From a pool of 10 crystals that contain gallium, one candidate at a time is calculated with PW91 in SIESTA, with the goal of finding a band gap of 0.672 eV to within 0.100 eV. The candidates are listed below together with their volume per atom, as obtained in earlier calculations.

<table>
<tr><th>candidate</th><th>structure</th><th>volume per atom (Å³)</th></tr>
<tr><td>ScGaAs2</td><td>P3m1</td><td>26.441</td></tr>
<tr><td>Sc2AlGaO6</td><td>R3</td><td>10.547</td></tr>
<tr><td>AlGaO3</td><td>Cm</td><td>10.329</td></tr>
<tr><td>V3Ga</td><td>Cmmm</td><td>13.958</td></tr>
<tr><td>ScGaP2</td><td>P3m1</td><td>23.682</td></tr>
<tr><td>GaInP2</td><td>P3m1</td><td>23.994</td></tr>
<tr><td>SrCa2Ga3Ge3H3</td><td>R3</td><td>18.606</td></tr>
<tr><td>AlGaIn2O6</td><td>P-6m2</td><td>11.803</td></tr>
<tr><td>ScGaN2</td><td>P3m1</td><td>13.267</td></tr>
<tr><td>Ga2Pt</td><td>antifluorite</td><td>18.306</td></tr>
</table>

In the case of crystals that contain gallium, earlier work shows that a larger volume per atom is largely associated with a smaller band gap, and the search is steered accordingly. We begin with ScGaP2, for which the band gap is 1.042 eV. Since the result lies above the target, the next candidate should have a larger volume per atom. The choice is ScGaAs2 (26.441 Å³), giving 0.737 eV. The target is reproduced within the tolerance, and this crystal is accordingly selected.